I am looking for a crystal among 10 crystals of space group P3m1 whose minimum direct gap is 1.6 eV, give or take 0.2 eV. Each candidate is calculated separately with G0W0@PBE in VASP 6.6.1. All structures used here had already been relaxed with PBEsol.

The mean atomic mass is already known for every candidate and is listed below.

| candidate | mean atomic mass (u) |
|---|---|
| MgCdHgS3 | 72 |
| LaYSc2O6 | 41 |
| Al5GaN6 | 24 |
| AlTlAsP | 84 |
| Al4SbAs3 | 57 |
| CsRbSnF6 | 50 |
| AlIn2Sb3 | 104 |
| ZnCdSeS | 72 |
| MgCdS2 | 50 |
| YScN2 | 40 |

Earlier results for crystals of space group P3m1 show that those with a higher mean atomic mass mostly have a smaller minimum direct gap. This relation guides the choice among the candidates.

Starting with AlTlAsP, I obtain a minimum direct gap of 0.6 eV. Since the result is below the target, I picked a crystal with a lower mean atomic mass: MgCdHgS3, at 72 u. It gives 1.3 eV. The value lies below the target, which points to a lower mean atomic mass. The next candidate is Al4SbAs3, with 57 u, and it yields 1.4 eV. That is within tolerance of the target, so this is the crystal the search was for.